**Crystals of space group P-6m2 screened for minimum direct gap**

The task is to find, among 9 crystals of space group P-6m2, one with a minimum direct gap of 0.9 eV, within 0.1 eV. Candidates are calculated one by one with r2SCAN+D4 in VASP. These calculations start from structures already relaxed with PBE+D3(BJ).

Each candidate's mean atomic mass is already available. The table shows it:

| candidate | mean atomic mass (u) |
|---|---|
| InS | 73.4 |
| InTe | 121.2 |
| GaInSe2 | 85.6 |
| Al2PN | 24.7 |
| AlB5N6 | 13.8 |
| GaInTe2 | 109.9 |
| GaTe | 98.7 |
| Al2GaBN4 | 23.8 |
| GaInS2 | 62.2 |

Earlier work on crystals of space group P-6m2 links mean atomic mass to minimum direct gap. A higher mean atomic mass mostly comes with a smaller minimum direct gap. The choice of candidates follows this.

We start with InS, which gives 1.2 eV. Since the result is too high, the next choice is GaInSe2, with a higher mean atomic mass of 85.6 u. The calculation gives 0.8 eV. The result matches the target within the tolerance. The search ends with this crystal after two runs.